From a set of 12 films with (110) faces that contain carbon, a crystal with an electron affinity of 0.9 eV, allowing a deviation of 0.1 eV, is to be found. Each candidate is calculated individually in VASP 6.6.1 at the PBEsol level.

For each candidate, the band gap obtained in earlier calculations is shown below.

| candidate | crystal structure | film | band gap (eV) |
|---|---|---|---|
| C(110) | diamond | 10.1 Å, H-capped | 2.1 |
| SiC(110) | zinc blende | 12.3 Å, H-capped | 1.7 |
| SiCO4(110) | C222_1 | 13.3 Å | 2.9 |
| SnC(110) | zinc blende | 10.7 Å, H-capped | 1.7 |
| BPC2(110) | P222_1 | 5.7 Å | 0.2 |
| Si3GeC2(110) | C222_1 | 13.6 Å | 0.5 |
| NaC(110) | I4_1/acd | 4.8 Å | 3.8 |
| HfSi2C3(110) | Cmc2_1 | 5.0 Å | 1.1 |
| Li4PC2N3(110) | Amm2 | 4.0 Å | 3.4 |
| BC2N(110) | P222_1 | 5.1 Å | 1.4 |
| GaB3P4C8(110) | – | 11 Å, Ga at the surface | 0.2 |
| HfC(110) | zinc blende | 3.5 Å | 0.6 |

For films with (110) faces that contain carbon, it is known from earlier results that a larger band gap is mostly accompanied by a smaller electron affinity. This trend is used to select the next candidate.

The search starts with HfC(110), which gives 3.2 eV. The last result exceeds the target. A candidate with a larger band gap is therefore calculated: C(110) (2.1 eV), which yields 1.0 eV. With this result inside the tolerance, the crystal is identified as the one sought, after two runs.